For Ti (hcp), a density of 3.20 g/cm³ is wanted, with a tolerance of 0.07 g/cm³. The share of Ti replaced by Sc is changed from run to run, and the density is calculated each time with PBEsol in VASP. For this question, the settings at which runs can be carried out are 0, 12.5, 50, 87.5 and 100 %, and no others.

At 87.5 %, the first run gives 3.33 g/cm³. Here the result lies too high. To find out which way to go, a second run is needed, and it is made at 12.5 %. A value of 4.56 g/cm³ is obtained.

A straight line through the last two runs reaches the target at about 95 %. The nearest setting available is 100 %, where 3.16 g/cm³ is obtained. This is within the tolerance, so the search is complete.